Ti2NiPtSi2 (Pmn2_1) with the biaxial strain in the (010) plane varied to match a required density

The exercise asked at which biaxial strain in the (010) plane the density of Ti2NiPtSi2 (Pmn2_1) reached 8.08 g/cm³, within 0.01 g/cm³. Calculations with PBEsol in VASP 6.6.1 were used to answer it. Runs could be carried out only at -1.5, -0.75, 0, +0.75 and +1.5 %, so the search was restricted to these settings.

The search started with a run at 0 %, which gave 8.18 g/cm³.

At this stage the value was too high. It is known that stretching a crystal usually lowers its density. The search therefore continued with +1.5 %, and the result was 8.04 g/cm³.

A straight line through the last two runs reached the target at about +1.07 %. The nearest available setting was +0.75 %, which gave 8.11 g/cm³.

No setting met the target. The results for +0.75 % and +1.5 %, two neighbouring settings, bracketed 8.08 g/cm³, but both lay outside the tolerance. The nearest was +0.75 % at 8.11 g/cm³, and linear interpolation between them put the target at roughly +1.07 %.